At which biaxial strain in the (0001) plane does the volume per atom of CaCu5 (P6/mmm) reach 15.147 Å³, within 0.010 Å³? Answered by r2SCAN calculations in GPAW 26.7.0. Settings other than 0, +0.5, +1 and +1.5 % cannot be run.

At 0 % the result is 14.913 Å³. The result so far is too low, and stretching a crystal usually gives it more volume. +0.5 % is therefore next and gives 14.986 Å³. The last two points, joined by a straight line, give about +1.60 %. Closest available is +1.5 %, giving 15.151 Å³. The target of 15.147 Å³ is met within tolerance, so the search stops here.

The runs are collected in the table below, earliest first.

| strain (%) | volume per atom (Å³) |
|---|---|
| 0 | 14.913 |
| 0.5 | 14.986 |
| 1.5 | 15.151 |